## Search over pressure for the mean nearest-neighbour distance of RbLiTa2O6 (Fm-3m)

The aim was a mean nearest-neighbour distance of 2.125 Å for RbLiTa2O6 (Fm-3m), with a tolerance of 0.002 Å, reached by varying the pressure. All runs were done in VASP at the PBEsol level. Runs were available for 0, 2.5, 5, 7.5 and 10 GPa, and only for these.

A first run was made at 5 GPa. It gave 2.139 Å. It is known that pressure usually brings the atoms closer together. With the value too high, 7.5 GPa was chosen next and gave 2.132 Å. A linear estimate from the last two runs put the target at about 10.0 GPa. The run was made at 10 GPa, the closest setting available, and gave 2.125 Å. This lay close enough to 2.125 Å, and the search was ended after three runs.